In this exercise we look among 12 crystals that contain tellurium for one with a bulk modulus of 59 GPa, within 1 GPa. The bulk modulus is calculated for one candidate at a time with PBEsol in VASP. The table below lists the mean nearest-neighbour distance of every candidate, taken from earlier calculations.

| candidate | structure | mean nearest-neighbour distance (Å) |
|---|---|---|
| Cd3Te2Se | I-4m2 | 2.73 |
| Zn4Te2SeS | P-42m | 2.44 |
| Mg2ZnCdTe2O2 | Pm | 2.20 |
| Zn4Te3Se | P-43m | 2.54 |
| Sb2TeSeS | P2_1/m | 2.75 |
| Hg6Te3Se2S | P3m1 | 2.67 |
| Hg4TeSeS2 | Pmm2 | 2.61 |
| Cd2TeSe | Cm | 2.69 |
| Zn3Te2Se | I-4m2 | 2.55 |
| MgZn2Cd2Te5 | Imm2 | 2.71 |
| GaCuTe2 | I-42d | 2.57 |
| Te8O | C2 | 2.61 |

Since earlier results for crystals that contain tellurium show that those with a larger mean nearest-neighbour distance mostly have a lower bulk modulus, we let the mean nearest-neighbour distance guide our choice.

Our first choice is Cd3Te2Se. Its bulk modulus is 45 GPa. Too low. A crystal with a smaller mean nearest-neighbour distance should bring us closer, so we try Zn4Te3Se with 2.54 Å, which gives 53 GPa. A straight line through the last two results puts the target at a mean nearest-neighbour distance of about 2.40 Å. Nearest remaining: Zn4Te2SeS (2.44 Å), which gives 59 GPa. This is the crystal we wanted, found after three runs.